For SiO2 (P3_121), the goal is an electron affinity of 3.854 eV within 0.009 eV, and the thickness of a film with (0001) faces that gives it is sought through PBE0@PBE calculations in GPAW. Relaxation of the crystal structures had been done beforehand with PBE. The available settings were limited to 7.4, 9.2, 11 and 12.9 Å.

The first run, at 12.9 Å, gives 3.827 eV.
A value below the target came from the very first run, which used an extreme setting. Only the settings on the opposite side are left, and 9.2 Å is tried next, giving 3.901 eV.
The runs at 9.2 Å and 12.9 Å lie on either side of the target, so 11 Å is chosen next. The result is 3.849 eV.
With this value inside the tolerance, the search stops after three runs.